Picking a crystal by its minimum direct gap among crystals of space group R3m

Which of these 12 crystals of space group R3m has a minimum direct gap of 0.431 eV, within 0.070 eV? We calculate the minimum direct gap one candidate at a time with WC in SIESTA. The crystal structures were relaxed beforehand with r2SCAN, a different method from the one used here.

Listed below is the known mean atomic mass for each of the candidates.

```
candidate   mean atomic mass (u)
GaIn3P4                    67.26
GaSiP                      42.93
ZnIn4P4S                   68.06
Al2Ga2InN5                 37.83
MgScGaO4                   29.00
ScGe3H3O6                  27.84
AlGaIn2P4                  56.28
AlGa3As2P2                 55.99
GeSn4Te4Se                113.68
AlGaIn2N4                  47.80
AlSiP                      28.68
Ga2In2AsP3                 67.12
```

We can use what is known for crystals of space group R3m. In earlier results, those with a higher mean atomic mass mostly had a smaller minimum direct gap, so that is how we pick.

Starting with AlGaIn2P4, we get 0.963 eV.

Too high, which points to a higher mean atomic mass. GaIn3P4, at 67.26 u, gives 0.528 eV.

Drawing a line through the last two points, the target sits near a mean atomic mass of 69.71 u. ZnIn4P4S comes closest with 68.06 u and gives 0.575 eV.

Against the rule of thumb, ZnIn4P4S landed further from the target. The mean atomic mass clearly is not the whole story, so we keep going. Since that is too high, we choose GeSn4Te4Se, with a higher mean atomic mass of 113.68 u, and obtain 0.417 eV.

This is the crystal we were after, found after four runs.